Screening crystals of space group I-4 by minimum direct gap

This search runs through 12 crystals of space group I-4 one by one. It stops at a minimum direct gap of 1.4 eV, within 0.2 eV. All calculations use r2SCAN in VASP 6.6.1. Earlier calculations supply the mean nearest-neighbour distance for each candidate. The table below gives them.

```
candidate    mean nearest-neighbour distance (Å)
HfGe5Pb4                                   2.694
BPO4                                       1.474
LiLaZrHfO6                                 2.152
TlCu2BSe4                                  2.252
Zn4SiGeO8                                  1.774
AlGaIn2N4                                  1.970
LuHf2TaO8                                  1.996
ZnAgAsO4                                   1.835
ZnCuAgSiSe4                                2.381
CuAgHgGeS4                                 2.332
SiGeS4                                     2.148
ZrZnCu2Se4                                 2.448
```

Among crystals of space group I-4, a larger mean nearest-neighbour distance mostly goes with a smaller minimum direct gap. Earlier results show this. The choice of candidate follows it.

First up: HfGe5Pb4, with a calculated minimum direct gap of 0.3 eV.

That is too low. The next candidate has a smaller mean nearest-neighbour distance: ZrZnCu2Se4, at 2.448 Å. It gives 1.4 eV.

This crystal fits the requirement. No further candidates are needed.